## Screening crystals that contain tungsten by formation energy

Which of 13 crystals that contain tungsten has a formation energy of 0.89 eV/atom, within 0.10 eV/atom? I calculate the formation energy with PBEsol in VASP 6.6.1, one candidate at a time.

Earlier calculations provide the mean nearest-neighbour distance for each candidate, as follows.

```
candidate         mean nearest-neighbour distance (Å)
BaW6O18 (P6mm)                                  1.943
ReW3 (P4/mmm)                                   2.717
Ag3W (Fm-3m)                                    2.763
WAsSe4 (I4_1/a)                                 2.564
VWN2 (Pmm2)                                     2.106
TiAl4W (Amm2)                                   2.671
Ti2VMn4W (R-3m)                                 2.493
TiWPS (P-6m2)                                   2.442
TaW3Si7Ge (Imm2)                                2.615
HfTiW2O8 (P1)                                   2.014
TiWCN (P4/mmm)                                  2.131
WGeO5 (Pmma)                                    1.834
AlW2Mo3 (Pm)                                    2.683
```

Earlier results for crystals that contain tungsten show that those with a larger mean nearest-neighbour distance mostly have a higher formation energy. I used this to choose among the candidates.

The first candidate is BaW6O18, with a formation energy of -2.34 eV/atom. Too low, so next comes Ag3W with a larger mean nearest-neighbour distance of 2.763 Å, giving 0.83 eV/atom. This crystal meets the target of 0.89 eV/atom, which ends the search.